Screening of crystals of space group Cmcm for a target maximum zone-centre phonon frequency without LO shift

To identify a crystal with a maximum zone-centre phonon frequency without LO shift of 197.30 cm⁻¹ (tolerance 20.00 cm⁻¹) among 9 crystals of space group Cmcm, candidates were calculated sequentially with LDA in the unnamed code. Values of mean nearest-neighbour distance for each candidate, from earlier calculations, are listed below.

```
candidate  mean nearest-neighbour distance (Å)
YGe                                     2.7701
CdBiClO2                                2.4011
SrBiClO2                                2.4285
BaBiClO2                                2.4695
Nb2MoN3                                 2.1584
PbBiClO2                                2.4477
CaGe                                    2.7874
CrB                                     1.9367
BaGe                                    2.9672
```

Earlier results for crystals of space group Cmcm show that those with a larger mean nearest-neighbour distance mostly have a lower maximum zone-centre phonon frequency without LO shift. This guides the choice of candidates.

The search starts with SrBiClO2, which gives 572.76 cm⁻¹.

Too high. Moving to a larger mean nearest-neighbour distance, the next run is BaGe (mean nearest-neighbour distance 2.9672 Å), with a result of 197.29 cm⁻¹.

With this result the target of 197.30 cm⁻¹ is met. This is the crystal sought.